How the biaxial strain in the (001) plane sets the strain normal to the plane of Si5Sn2Pb (Cmm2)

To find the biaxial strain in the (001) plane for which the strain normal to the plane of Si5Sn2Pb (Cmm2) equals 1.834 % within 0.200 %, we run a series of PBEsol calculations in VASP. The choice is restricted to the settings -2, -1, +1 and +2 %, since runs are possible at these values only.

Our first run is at +2 % and gives -1.883 %. It is well established that a crystal that is stretched in a plane usually gets thinner across it. With the current value too low, the sensible next choice is -1 %, and it yields 0.931 %. A linear estimate through the two most recent results points to about -2.0 %. At -2 %, the nearest setting available, we get 1.895 %. That is within the tolerance, so the search stops here.